## Finding the biaxial strain in the (110) plane for a set density in TiPtGe (half-Heusler)

Runs with PBEsol in VASP determine the biaxial strain in the (110) plane at which TiPtGe (half-Heusler) has a density of 9.78 g/cm³, within 0.03 g/cm³. Only the settings -3, -1.5, 0, +1.5 and +3 % are available for this search.

Starting at 0 %, the calculation gives 10.11 g/cm³. The value so far is too high. Since stretching a crystal usually lowers its density, the search moves to +3 %, which gives 9.80 g/cm³. The value falls within the tolerance of the target, which ends the search.